Calculations with PET-OMat-S in UPET are used to identify, among 11 point defects in crystals that contain scandium, a crystal with a defect formation energy of 3.700 eV, within 0.200 eV. Candidates are taken one at a time. Values of outward shift of the neighbours from earlier calculations are available for all candidates and are given below.

```
candidate      crystal structure                                                    defect  mean outward shift of neighbours (Å)
Y2Sc3N5                     R-3m                               Y vacancy, cell of 29 atoms                                   0.2
YSc6InN8                    Cmmm  N vacancy (next to 1 In, 4 Sc and 1 Y), cell of 31 atoms                                   0.0
Sc3Al2N5                    R-3m         Al-on-Sc antisite (site 2 of 2), cell of 40 atoms                                  −0.1
ScNbSi4                   I4/mmm                              Sc vacancy, cell of 23 atoms                                  −0.1
Y2Sc2InN5                   C2/m  N vacancy (next to 1 In, 3 Sc and 2 Y), cell of 29 atoms                                   0.0
Y3ScAl4In4N12               P3m1                 N vacancy (site 1 of 6), cell of 23 atoms                                   0.0
ScAlN2                      P3m1       N vacancy (next to 3 Al and 1 Sc), cell of 35 atoms                                   0.1
Sc4Ir7Si6                  Im-3m                Ir vacancy (6-fold site), cell of 33 atoms                                   0.1
YSc3In2N6                   Pmm2                Sc vacancy (site 1 of 3), cell of 23 atoms                                   0.2
Sc4Al3GaN8                    Pm                Al vacancy (site 1 of 3), cell of 31 atoms                                   0.2
ScNi2                cubic Laves                              Ni vacancy, cell of 23 atoms                                   0.0
```

Earlier results for point defects in crystals that contain scandium show that a larger outward shift of the neighbours mostly goes with a higher defect formation energy. This tendency guided the choice of candidates. Starting with the Al vacancy in Sc4Al3GaN8, the calculated value is 6.626 eV. To lower the result, a candidate with a smaller outward shift of the neighbours is selected: the N vacancy in ScAlN2 (0.1 Å), giving 3.793 eV. As the result lies within the tolerance, the search ended with this crystal.